Calculations with PBE in the unnamed plane-wave code are used to search 13 crystals that contain zinc for one whose mean nearest-neighbour distance comes to 1.9576 Å, allowing a deviation of 0.0500 Å, with one candidate calculated at a time.

The table below lists the candidates together with their mean atomic mass, which is already known.

```
candidate,mean atomic mass (u)
MnZn2Te3 (Imm2),94.7
Ba4ZnCdSn2 (R-3m),120.6
BaZnGaPt (R3m),116.9
Ca2Zn3Te3Se2 (R3m),81.7
ZnBe3Se4 (P-43m),51.0
Mg3ZnO4 (P2/m),25.3
Zn2Cd3S5 (Cm),62.8
ZnPb (CsCl type),136.3
ZnSnO3 (Cm),46.4
ZnGeN2 (R3m),41.5
MnZnW (Ama2),101.4
ZnCuS2 (P3m1),48.3
ZrHfZn2O6 (Fm-3m),49.6
```

For crystals that contain zinc, earlier results indicate that a higher mean atomic mass mostly comes with a larger mean nearest-neighbour distance. This relation is used to direct the search.

The search begins with ZnGeN2, whose mean nearest-neighbour distance comes out as 1.8925 Å. This falls short of the target, and the search therefore turns to a crystal with a higher mean atomic mass, namely ZnCuS2 (48.3 u). Its result is 2.3011 Å. The last two results, joined by a straight line, point to a mean atomic mass of about 42.6 u. The search therefore continues with ZnSnO3, whose mean atomic mass of 46.4 u is the closest among those left, and obtains 1.9882 Å. It follows that this is the crystal being looked for, found after three runs.